Finding a wanted density within crystals of space group R-3m that contain antimony

The aim was to find which of 14 crystals of space group R-3m that contain antimony had a density of 7.1 g/cm³, within 0.2 g/cm³. The density was calculated for one candidate at a time with PBEsol in VASP. The candidates and their known mean atomic masses are listed below.

| candidate | mean atomic mass (u) |
|---|---|
| Nb3Sb2 | 104.4 |
| GdYSb2 | 122.4 |
| MgSn2Sb2 | 101.0 |
| NaSbS2 | 52.2 |
| AuSbS2 | 95.7 |
| Hg6Sb3As | 164.4 |
| Cd6Sb3As | 111.5 |
| GeSb2Se4 | 90.3 |
| Zn6Sb3As | 83.2 |
| Li6SbAs | 29.8 |
| SrAg4Sb2 | 108.9 |
| Ca2SbI | 82.2 |
| Ga2SbBr | 85.3 |
| AuSbO2 | 87.7 |

Among crystals of space group R-3m that contain antimony, a higher mean atomic mass had mostly gone with a higher density in earlier results. The search used this as a guide, within crystals of space group R-3m that contain antimony only.

The first candidate was Zn6Sb3As, with a calculated density of 6.0 g/cm³. Too low. A higher mean atomic mass was sought, and MgSn2Sb2, at 101.0 u, gave 6.1 g/cm³. Since the value fell short of the target, GdYSb2 was chosen for its higher mean atomic mass of 122.4 u. Its result was 7.0 g/cm³. It matched 7.1 g/cm³ within the tolerance, which identified it as the crystal looked for. The search took three runs.